For Ga4Tl4Se5S3 (P3m1), we search for the biaxial strain in the (0001) plane at which the mean nearest-neighbour distance equals 2.577 Å within 0.002 Å. All runs use PBE+D3(BJ) in Quantum ESPRESSO. Runs are possible at -2, -1, 0, +1 and +2 %, and at no other setting.

At -1 %, the first calculation yields 2.549 Å. The current result is too low. We use the fact that stretching a crystal usually moves its atoms apart and choose 0 % as the next setting. This run gives 2.558 Å. The last two runs, joined by a straight line, reach the target near +2.1 %. The run at +2 %, the nearest setting, returns 2.576 Å. We accept this result, since it falls within the tolerance around the target 2.577 Å. The search ends after three runs.